Out of 10 crystals of space group Fm-3m that contain oxygen, I looked for one with a lattice parameter a of 8.1631 Å, within 0.0200 Å. Each candidate was calculated in turn using PET-OMat-S in UPET. The mean atomic mass of each candidate is already known and is listed in the table below.

| candidate | mean atomic mass (u) |
|---|---|
| Ba2ZnWO6 | 62.0 |
| Ba2CaOsO6 | 60.1 |
| La2TiNiO6 | 48.0 |
| Ca2NiMoO6 | 33.1 |
| TaRuPb2O6 | 79.2 |
| La2VMnO6 | 48.0 |
| Ba2YNbO6 | 55.2 |
| Sr2NiMoO6 | 42.6 |
| Sr2RuBiO6 | 58.1 |
| Ba2NiMoO6 | 52.5 |

The choice of candidates was guided by earlier results for crystals of space group Fm-3m that contain oxygen, in which a higher mean atomic mass is mostly accompanied by a larger lattice parameter a.

1. First, La2TiNiO6 was calculated, and the result is 7.8582 Å.
2. Since the result is too low, I moved to Ba2ZnWO6, whose mean atomic mass is higher at 62.0 u, and this gives 8.2557 Å.
3. The last two results give a linear estimate of about 58.7 u for the mean atomic mass. Among those left, Sr2RuBiO6 comes nearest at 58.1 u, and its result is 8.4331 Å.
4. The result for Sr2RuBiO6 moved away from the target, against the rule of thumb, so the mean atomic mass is clearly not all that matters. The search continues below. Since the result is too high, I moved to Ba2NiMoO6, whose mean atomic mass is lower at 52.5 u, and this gives 8.1571 Å.

The result is within the tolerance of the target, which means this is the crystal being looked for. The search took four runs.